Among 11 crystals that contain fluorine, we look for one with a density of 5.31 g/cm³, within 0.09 g/cm³. The density is calculated with LDA using VASP, for one candidate after another.

For each candidate we already know the mean atomic mass, as the following table shows.

```
candidate,structure,mean atomic mass (u)
WO2F,P4/mmm,59
Cs2ZrF6,P-3m1,52
CsTlF3,Fm-3m,79
Cs2HfF6,P-3m1,62
RbCuF3,cubic perovskite,41
RbNiF3,cubic perovskite,40
YF3,Immm,36
Cs2SnF6,P-3m1,55
CaClF,half-Heusler,32
Cs2TiF6,P-3m1,48
TaO2F,P4_2/mmc,58
```

For crystals that contain fluorine, a higher mean atomic mass has mostly gone together with a higher density in earlier results. We use this to decide which candidate to try.

Our first choice is CaClF, and its density turns out to be 2.87 g/cm³. Below the target: a higher mean atomic mass is needed, and Cs2HfF6, at 62 u, gives 5.88 g/cm³. A linear estimate from the two most recent results suggests a mean atomic mass of roughly 56 u. The closest candidate left is Cs2SnF6, at 55 u, which yields 5.29 g/cm³. This matches the target within the tolerance, so this crystal is the one we were looking for.